Finding the pressure that gives Sn3Te2Se (I4/mmm) a wanted lattice parameter a

I ask at which pressure the lattice parameter a of Sn3Te2Se (I4/mmm) reaches 4.38 Å, within 0.01 Å, and answer it with PBEsol calculations in VASP. Calculations can be done at 0, 1, 2, 3 and 4 GPa and at no other settings.

Beginning with 2 GPa, I get 4.32 Å. With the value too low at this point, I use the fact that pressure usually shortens the lattice parameters. Accordingly I run 0 GPa next, which gives 4.38 Å. The result falls inside the tolerance, and I stop the search at this point.